Runs with PBE+D3(BJ) in GPAW 26.7.0 are used to find the strain along [100] under uniaxial stress at which HfPtS4 (P2/m) has a band gap of 0.667 eV, to within 0.003 eV. Calculations are available only at the following settings: -2, -1, 0, +1 and +2 %.

The first setting tried is 0 %, and the value there is 0.651 eV. The value is too low. As a single run gives no direction, a second is made at -1 %, giving 0.610 eV.

This is further from the target than before, so +1 %, in the opposite direction, is tried next. It gives 0.665 eV. As this falls within the tolerance, the search is complete.

The complete record of these runs follows, arranged in the order in which they were performed.

| strain (%) | band gap (eV) |
|---|---|
| 0 | 0.651 |
| -1 | 0.610 |
| 1 | 0.665 |